Tuning the volume per atom of Sn2SeS (Pmm2) by biaxial strain in the (001) plane

Problem: for Sn2SeS (Pmm2), which biaxial strain in the (001) plane brings the volume per atom to 26.56 Å³ within 0.02 Å³? Each trial is a CHGNet 0.3.0 calculation in the chgnet package. Runs are possible only at -2, -1, 0, +1 and +2 %.

Run 1, at +2 %, gives 26.69 Å³. So far the result is too high, and stretching a crystal usually gives it more volume. This points to 0 %, which gives 26.56 Å³. This matches 26.56 Å³ within the tolerance, which ends the search.